Which of 12 crystals of space group P-3m1 that contain nitrogen reaches a transverse speed of sound of 6.13 km/s, to within 0.10 km/s? Candidates are calculated in turn with PET-MAD-S 1.6 in UPET.

The mean atomic mass of each candidate is already known and listed below.

```
candidate  mean atomic mass (u)
HfTiN2                    63.59
Lu2InN3                   84.46
YAl2N3                    30.82
Zr4Al2CN                  55.61
CaBe2N2                   17.22
Hf2MoN3                   82.49
ZrHfVN3                   60.45
ScInN2                    46.95
Nb4Si2CN                  56.73
Sc2AlN3                   26.49
Ti2MoN3                   38.95
TaNbN2                    75.47
```

Earlier results for crystals of space group P-3m1 that contain nitrogen show that those with a higher mean atomic mass mostly have a lower transverse speed of sound, and this guides the choice of candidates.

Calculation starts with Hf2MoN3, whose transverse speed of sound comes out at 2.80 km/s. This is too low, so a crystal with a lower mean atomic mass is next: CaBe2N2, with 17.22 u. It gives 6.76 km/s. Joining the last two points by a straight line gives about 27.60 u as the mean atomic mass for the target. Among those left, Sc2AlN3 at 26.49 u is nearest, with a result of 6.18 km/s. This is the crystal that matches 6.13 km/s, found after three runs.